The question addressed here is the pressure needed for the lattice parameter a of TiCu (P4/nmm) to reach 3.087 Å within 0.002 Å. It is answered by PET-MAD-S 1.6 calculations run in UPET. Calculations are available only at 0, 1.5, 3 and 6 GPa.

The initial run is made at 0 GPa and gives 3.112 Å. So far the value is too high. It is known that pressure usually shortens the lattice parameters. The next run accordingly used 1.5 GPa and obtained 3.099 Å. A straight line through the previous two results crosses the target at about 2.9 GPa. Taking the nearest available setting, 3 GPa, yields 3.087 Å. This meets the target 3.087 Å within the tolerance, and no further run is needed.